**Tuning the band gap of FeS2 (Pa-3) through the pressure**

The band gap of FeS2 (Pa-3) should come to 0.27 eV, within 0.01 eV. The question is which pressure achieves this, and PBEsol calculations in VASP settle it. Runs were possible at a fixed set of values, namely 0, 5, 10, 15 and 20 GPa.

At 0 GPa, the first calculation yields 0.30 eV. Starting at one end of the range gave a value above the target. The search can now only go in one direction. It continues with 5 GPa. The result there is 0.27 eV. That counts as a match for 0.27 eV. The search stops after two runs.